### Search over the biaxial strain in the (100) plane for a target volume per atom of HfAg5Sn2 (Pmm2)

We searched for the biaxial strain in the (100) plane that brought the volume per atom of HfAg5Sn2 (Pmm2) to 19.64 Å³, within 0.03 Å³, using PET-OMat-S calculations performed with UPET 0.3.1. The grid of settings comprised -1, 0, +1 and +2 % only.

The search began at 0 %, where the value was 19.83 Å³. The result was too high. It is known that stretching a crystal usually gives it more volume. The search therefore moved to −1 %, and this run gave 19.62 Å³. This was within the tolerance, and the search ended. An interpolation of the results indicated that exactly 19.64 Å³ would be obtained at roughly −0.90 %.